## Picking from crystals of two elements a crystal with the right refractive index

I looked for one of 10 crystals of two elements with a refractive index of 1.51 within 0.03, calculating the candidates one by one with PBEsol in VASP. The table below gives the minimum direct gap for each candidate, taken from earlier calculations.

| candidate | minimum direct gap (eV) |
|---|---|
| CaO2 (I4/mmm) | 3.022 |
| CaO (rock salt) | 3.899 |
| Al2O3 (P3_121) | 3.572 |
| CaH2 (Pnma) | 3.566 |
| SiO2 (C2) | 5.734 |
| GaP (zinc blende) | 1.820 |
| K2Se (antifluorite) | 2.257 |
| NaCl (rock salt) | 5.020 |
| LiF (rock salt) | 9.089 |
| GeO2 (I4_1/amd) | 2.905 |

I chose candidates with one trend in mind: in earlier results for crystals of two elements, those with a larger minimum direct gap tend to have a lower refractive index.

1. For CaH2, the first candidate, the refractive index came out as 2.16.
2. With the result too high, I turned to SiO2, which has a larger minimum direct gap (5.734 eV), and obtained 1.43.
3. Drawing a straight line through the two latest results gives about 5.496 eV for the minimum direct gap. NaCl, at 5.020 eV, is the nearest of the remaining crystals, and its result was 1.60.

I've come to the end of the search without finding a match. Going by the results so far and the rule we've been searching by, the crystal we want should have a minimum direct gap between 5.020 eV and 5.734 eV, but none of the candidates I haven't yet tried falls in that range. Over three runs in all, the nearest I got was SiO2, at 1.43.